# Screening crystals of space group P-3m1 to match a target transverse speed of sound

In this example we had 14 crystals of space group P-3m1 and wanted to find one with a transverse speed of sound of 3.0 km/s, within 0.1 km/s. We calculated the transverse speed of sound with MACE-MPA-0 in MACE 0.3.16, one candidate at a time.

We already had the mean atomic mass of all candidates, as shown in the table below.

```json
[
  {"candidate": "ZnCu2SnO4", "mean atomic mass (u)": 46.9},
  {"candidate": "ZrHf3Nb2N6", "mean atomic mass (u)": 74.7},
  {"candidate": "HfMo2N3", "mean atomic mass (u)": 68.7},
  {"candidate": "CoAuSn2", "mean atomic mass (u)": 123.3},
  {"candidate": "LiMg2Ag3", "mean atomic mass (u)": 63.2},
  {"candidate": "Ga3Ag2", "mean atomic mass (u)": 85.0},
  {"candidate": "AlInCu2O4", "mean atomic mass (u)": 41.6},
  {"candidate": "VMo3N4", "mean atomic mass (u)": 49.4},
  {"candidate": "Sc2GaInO6", "mean atomic mass (u)": 37.0},
  {"candidate": "Re2WO9", "mean atomic mass (u)": 58.4},
  {"candidate": "Zr2NbO6", "mean atomic mass (u)": 41.3},
  {"candidate": "GaAg2BiO4", "mean atomic mass (u)": 69.8},
  {"candidate": "Ta3Nb3C2S4", "mean atomic mass (u)": 81.2},
  {"candidate": "PdPtTe2", "mean atomic mass (u)": 139.2}
]
```

We used a trend seen in earlier results for crystals of space group P-3m1: those with a higher mean atomic mass mostly had a lower transverse speed of sound. This guided which candidate we picked. Our first calculation was for LiMg2Ag3, which gave 1.7 km/s. This was too low, so next we chose a crystal with a lower mean atomic mass: Sc2GaInO6, whose mean atomic mass is 37.0 u. It gave 2.9 km/s. This crystal met the target of 3.0 km/s within the tolerance, so we stopped.